## Search among crystals of space group I4/mmm for a specified formation energy

Which of 13 crystals of space group I4/mmm has a formation energy of -0.5082 eV/atom within 0.1000 eV/atom? To answer this, candidates were calculated one after another using r2SCAN as implemented in VASP.

The mean atomic mass of each candidate is already known and is listed below.

```
candidate   mean atomic mass (u)
TaPd8                      114.7
ScAl2GaAs4                  58.5
K2MgCl4                     34.9
In4Au                      131.2
SiGe2SnPb8                 162.5
Ba3In2O6                    67.1
Ta2PbBi2O9                  80.8
SiO2                        20.0
Al6Cu2Ru                    43.3
CoNi2Si6                    38.3
Cu2AgAu                    108.0
Al3Cu                       36.1
KAu2BN2                     78.6
```

For crystals of space group I4/mmm, earlier calculations indicate that the formation energy is mostly higher where the mean atomic mass is higher. This relation informed the order in which candidates were examined. The first candidate is KAu2BN2, for which the formation energy comes out at 0.3203 eV/atom. Since the result is too high, a candidate with a lower mean atomic mass was selected, namely Al6Cu2Ru (43.3 u), which gives -0.2513 eV/atom. A straight line through the last two results puts the target at a mean atomic mass of about 27.4 u. Of the remaining candidates, SiO2 comes closest (20.0 u), and it gives -3.0390 eV/atom. The last two results, connected by a straight line, point to a mean atomic mass of around 41.2 u. Of those remaining, CoNi2Si6 lies nearest at 38.3 u and yields -0.4121 eV/atom. This crystal is therefore the one sought, and the search ends here.